### Among crystals that contain mercury, a crystal with a given density

Here 11 crystals that contain mercury are searched for a density of 5.8 g/cm³, within 0.2 g/cm³, with one candidate at a time calculated by PET-OMAD-S in UPET. Listed below is the mean atomic mass of every candidate, which is known in advance.

```
candidate          mean atomic mass (u)
ZnCdHg2Te4 (Cm)                   136.2
HgPtPb (Imma)                     201.0
CdHgS2 (P-4m2)                     94.3
K2HgSnTe4 (I-42m)                 113.5
ZnHg7Te5Se3 (R3m)                 146.5
Hg3Te2S (P3m1)                    148.2
Zn2Hg2Te3Se (Pm)                  124.2
HgPtTeSe (P4/mmm)                 150.6
ZnCdHgS3 (Cm)                      79.1
CdHg2S3 (Cm)                      101.6
CdHg2Te3 (Cm)                     149.4
```

For crystals that contain mercury, earlier results indicate that the density is mostly higher where the mean atomic mass is higher. The search uses this as a guide.

The first candidate is CdHgS2, and its density comes out as 6.3 g/cm³.

Too high a result calls for a lower mean atomic mass, and ZnCdHgS3, with 79.1 u, gives 5.7 g/cm³.

The crystal thus meets the target within the tolerance, and the search ended.